**Mean nearest-neighbour distance of CaO (rock salt) as a function of share of Ca replaced by Mg**

At which share of Ca replaced by Mg does the mean nearest-neighbour distance of CaO (rock salt) come to 2.22 Å, within 0.01 Å? Calculations with PBE in VASP 6.6.1 are used to answer this. Only the following settings can be computed: 0, 25, 50, 75 and 100 %.

Starting at 50 %, the result is 2.30 Å. The result lies above the target. With only one run the trend is unknown, so 75 % is tried next and gives 2.22 Å. This meets the target within the tolerance. The search ends after two runs.